Task: among 10 crystals that contain silicon, locate one whose formation energy lies within 0.06 eV/atom of −0.54 eV/atom. Each candidate gets its own SevenNet-l3i5 calculation in SevenNet. Earlier calculations supply the mean nearest-neighbour distance of the candidates. They appear in the following table.

| candidate | structure | mean nearest-neighbour distance (Å) |
|---|---|---|
| Ti3SiC4 | P-43m | 1.976 |
| SiPb6O8 | P6_3mc | 2.028 |
| Ti2VWSi4 | Pmm2 | 2.566 |
| Ti4Ni4SiGe3 | Pm | 2.435 |
| TiNiSi | half-Heusler | 2.407 |
| Si2GeSnO8 | I-4m2 | 1.707 |
| Ni7PdSiGe7 | Pm | 2.370 |
| TaSiGe | F222 | 2.603 |
| HfSiGe2N4O2 | P1 | 1.766 |
| MgZnSiO4 | Imma | 1.802 |

Earlier results for crystals that contain silicon show that those with a larger mean nearest-neighbour distance mostly have a higher formation energy. This guides the choice of candidates.

MgZnSiO4 goes first, with a formation energy of −2.33 eV/atom. Too low. We pick Ti2VWSi4 with a larger mean nearest-neighbour distance of 2.566 Å and obtain −0.41 eV/atom. Linear estimate: a mean nearest-neighbour distance of about 2.514 Å. Nearest remaining candidate: Ti4Ni4SiGe3 (2.435 Å). Result: −0.75 eV/atom. The search ends with no match after three runs. Judging by the results and the guiding rule, the wanted mean nearest-neighbour distance lies between 2.435 Å and 2.566 Å, but the untried candidates offer nothing there. The best result remains −0.41 eV/atom for Ti2VWSi4.